I have 12 crystals of four elements to choose from and want one with an estimated Vickers hardness of 9.47 GPa, within 0.30 GPa. The estimated Vickers hardness is calculated with MACE-MPA-0 in MACE 0.3.16, candidate by candidate.

The table shows the formation energy of the candidates, taken from earlier calculations.

```
candidate    structure  formation energy (eV/atom)
Al5InAs5P           Cm                      -0.446
Al2GaInSb4        Pmm2                      -0.152
Al4Ga3As3P4        R3m                      -0.487
Al3GaPN3          P3m1                      -0.969
Al3In2As3P2       Imm2                      -0.406
Al2Ga3InP6        P3m1                      -0.443
GaInSbP           Pmm2                      -0.181
GaIn3As3N         Pmm2                      -0.070
GaIn2As2P         P3m1                      -0.259
Al3InSb3As         R3m                      -0.195
AlGaBP3           P3m1                      -0.215
AlGaBN3         C222_1                      -0.882
```

Earlier results on crystals of four elements link a higher formation energy to a lower estimated Vickers hardness in most cases, and I rely on that when picking candidates. For Al3In2As3P2, the first crystal I calculate, the result is 4.94 GPa. Too low, so the next candidate should have a lower formation energy. I pick AlGaBN3, with -0.882 eV/atom, which gives 19.48 GPa. From the last two results, a straight line suggests a formation energy near -0.554 eV/atom. I take Al4Ga3As3P4, the nearest of those left at -0.487 eV/atom, and obtain 6.12 GPa. The search ends without a match. The rule that guided it, together with the results so far, places the wanted formation energy between -0.882 eV/atom and -0.487 eV/atom, and I have no untried candidate in that interval. Of the crystals I computed, Al4Ga3As3P4 came closest at 6.12 GPa.